## Searching among crystals of four elements for a prescribed volume per atom

Among 10 crystals of four elements, the aim is a volume per atom of 27.662 Å³ (tolerance 0.700 Å³). Candidates are calculated one by one using MACE-MPA-0 in MACE.

The table lists each candidate with its known mean atomic mass.

| candidate | mean atomic mass (u) |
|---|---|
| HfAl2SnO6 (P4/mmm) | 44.7 |
| Zr2Ti2MoC5 (R3m) | 43.4 |
| HfZnSi2O7 (C2) | 37.5 |
| Hg4Te2SeS (P3m1) | 146.1 |
| ZnSiAsP (I2_12_12_1) | 49.8 |
| BiSbS2O2 (Cmmm) | 71.1 |
| TiSnPb2O6 (P2_1/c) | 67.7 |
| Ba2BiSbO6 (R-3) | 70.1 |
| SnPb5Se2S4 (Cmmm) | 120.1 |
| Li2FeOsN6 (R-3) | 34.4 |

For crystals of four elements, a larger volume per atom has mostly been found together with a higher mean atomic mass, and the selection relies on this.

The search begins with Zr2Ti2MoC5. Its calculated volume per atom is 11.435 Å³. The value is too low. Next comes SnPb5Se2S4, with a higher mean atomic mass of 120.1 u, giving 27.888 Å³. After two runs, SnPb5Se2S4 satisfies the target with a value of 27.888 Å³.